To identify a crystal with a Young's modulus of 255 GPa (tolerance 20 GPa) among 9 crystals of space group Immm, candidates were calculated sequentially with MACE-MPA-0 in MACE 0.3.16.

Values of mean nearest-neighbour distance for each candidate, from earlier calculations, are listed below.

\begin{tabular}{lr}
\hline
candidate & mean nearest-neighbour distance (Å) \\
\hline
Ti3CN2 & 2.123 \\
ZrTi2N3 & 2.144 \\
TiSi2GeO8 & 1.828 \\
Ba3LaPb2 & 3.546 \\
AgAuBi2 & 2.942 \\
ZnCd2O3 & 2.247 \\
Hf4TiC5 & 2.281 \\
NiRh2 & 2.621 \\
PdRh2 & 2.717 \\
\hline
\end{tabular}

Earlier results for crystals of space group Immm show that those with a larger mean nearest-neighbour distance mostly have a lower Young's modulus. This guides the choice of candidates. The search starts with NiRh2, which gives 283 GPa. The result exceeds the target. The next candidate has a larger mean nearest-neighbour distance: AgAuBi2 (2.942 Å), which gives 32 GPa. A linear estimate from the last two results gives a mean nearest-neighbour distance of roughly 2.657 Å. The closest remaining candidate is PdRh2 (2.717 Å), with a result of 255 GPa. This meets the target of 255 GPa, so the search ends with this crystal after three runs.